Density across crystals of two elements: looking for a match

Target: a density of 12.296 g/cm³, within 0.500 g/cm³, among 11 crystals of two elements. Calculations are PET-OMAD-S in UPET, one candidate per run.

I list the known mean atomic mass of every candidate here:

```
candidate,mean atomic mass (u)
ZrHf (Cmmm),135
AgSn (I4_1/amd),113
CuO (P4_2/mmc),40
CuPt (R-3m),129
GaP (wurtzite),50
CuPt (I4_1/amd),129
Si13Ge (R3m),31
ScN (P6_3/mmc),29
CuMo (P4/mmm),80
HfTi (R-3m),113
Rh3Mo (P6_3/mmc),101
```

For crystals of two elements, earlier results suggest that when the mean atomic mass is higher, the density is mostly higher as well. That guides my next pick.

1. Candidate 1 is CuO. Result: 6.189 g/cm³.
2. To bring the value up I chose Rh3Mo, whose mean atomic mass of 101 u is higher. Its result is 12.203 g/cm³.

Good enough: this crystal meets the target, and it took two runs.